**Finding a target maximum zone-centre phonon frequency without LO shift among crystals of space group P6_3/mmc that contain arsenic**

Out of 13 crystals of space group P6_3/mmc that contain arsenic, we look for a crystal whose maximum zone-centre phonon frequency without LO shift comes to 430.0 cm⁻¹, allowing 10.0 cm⁻¹. Its maximum zone-centre phonon frequency without LO shift is computed candidate by candidate with PBEsol in VASP 6.6.1. Each candidate's bulk modulus is available from earlier calculations, and the table that follows sets these values side by side.

\begin{tabular}{lr}
\hline
candidate & bulk modulus (GPa) \\
\hline
CaInAs & 44.4 \\
K3As & 14.2 \\
Rb3As & 12.1 \\
Nb2BAs & 205.1 \\
CaAgAs & 61.1 \\
BaAuAs & 59.7 \\
Nb2SiAs & 164.2 \\
CeIrAs & 140.2 \\
SrAl2As2 & 59.3 \\
BaAgAs & 52.4 \\
SrIrAs & 90.0 \\
KZnAs & 35.4 \\
Li2CuAs & 57.6 \\
\hline
\end{tabular}

Among crystals of space group P6_3/mmc that contain arsenic, a higher bulk modulus has mostly gone together with a higher maximum zone-centre phonon frequency without LO shift in earlier results, and the search uses this to decide which candidate to try.

We start with KZnAs, for which the calculation gives 242.8 cm⁻¹. Since the value lies below the target, we turn to a crystal with a higher bulk modulus, namely SrIrAs with 90.0 GPa, and obtain 249.3 cm⁻¹. Being below the target, the result points toward a higher bulk modulus, so we calculate Nb2SiAs (164.2 GPa) and find 433.5 cm⁻¹. This crystal is therefore the one the search was looking for.